Question: which of 11 crystals of three elements has a lattice thermal conductivity at 300 K of 186.85 W/(m K), within 2.00 W/(m K)? The lattice thermal conductivity at 300 K is calculated with PBEsol in VASP, one candidate at a time. The transverse speed of sound of every candidate is known from earlier calculations and listed below.

```json
[
  {"candidate": "NaLi7Se4", "structure": "P-43m", "transverse speed of sound (km/s)": 2.782},
  {"candidate": "Rb2HgO2", "structure": "I4/mmm", "transverse speed of sound (km/s)": 1.493},
  {"candidate": "MgCdTe2", "structure": "I-42d", "transverse speed of sound (km/s)": 1.619},
  {"candidate": "RbTlO2", "structure": "R-3m", "transverse speed of sound (km/s)": 1.933},
  {"candidate": "YVO4", "structure": "I4_1/amd", "transverse speed of sound (km/s)": 3.438},
  {"candidate": "MgCd2S3", "structure": "Imm2", "transverse speed of sound (km/s)": 2.107},
  {"candidate": "Mg4Se3S", "structure": "Pm-3m", "transverse speed of sound (km/s)": 3.462},
  {"candidate": "Al3AsP2", "structure": "Imm2", "transverse speed of sound (km/s)": 3.923},
  {"candidate": "Ga3InP4", "structure": "I-42m", "transverse speed of sound (km/s)": 3.264},
  {"candidate": "B3PN2", "structure": "Imm2", "transverse speed of sound (km/s)": 8.717},
  {"candidate": "NbGaO4", "structure": "I-4m2", "transverse speed of sound (km/s)": 3.059}
]
```

Earlier results for crystals of three elements show that a higher transverse speed of sound mostly goes with a higher lattice thermal conductivity at 300 K, which guides the choice.

First candidate: NaLi7Se4, with a lattice thermal conductivity at 300 K of 4.42 W/(m K). The result is too low. Next comes B3PN2, whose transverse speed of sound is higher (8.717 km/s). It gives 186.91 W/(m K). This crystal is the one the search was looking for.